At which strain along [0001] under uniaxial stress does the density of BaSrBrN (R3m) come to 4.945 g/cm³, within 0.004 g/cm³? We answer this with PET-MAD-S 1.6 calculations in UPET. Calculations are available only at -1.2, 0, +1.2 and +2.4 %.

At 0 %, the first calculation yields 4.918 g/cm³. The value so far is too low. Since stretching a crystal usually lowers its density, the next run used -1.2 %, which gave 4.948 g/cm³.

This result lies within the tolerance, which ends the search after two runs. Exactly 4.945 g/cm³ would follow at about -1.08 %, by interpolation between the runs.